### Picking out one of the crystals of space group Pm-3m by its volume per atom

Which of these 11 crystals of space group Pm-3m has a volume per atom of 16.53 Å³, within 0.90 Å³? I calculated the volume per atom one candidate at a time with PET-OMAD-S in UPET 0.3.1.

Each candidate's mean atomic mass is already available. The list:

| candidate | mean atomic mass (u) |
|---|---|
| Si4Ge3Sn | 56.12 |
| Sr4SO3 | 53.82 |
| CaB6 | 14.99 |
| AlNi3C | 43.01 |
| K4Br3Cl | 53.94 |
| RbAg3Br4 | 91.09 |
| Ti3PbB | 72.32 |
| Sr4Te3S | 95.67 |
| Na4Br3F | 43.83 |
| MgCd3O4 | 53.19 |
| Sr4S3O | 57.83 |

Past results on crystals of space group Pm-3m point one way. A higher mean atomic mass usually comes with a larger volume per atom, and that helps decide what to try.

First candidate: RbAg3Br4. Its volume per atom comes out at 26.70 Å³. That's too high, so next is a crystal with a lower mean atomic mass: Ti3PbB, at 72.32 u. It gives 16.05 Å³. So this crystal is the one, and no further candidates need checking.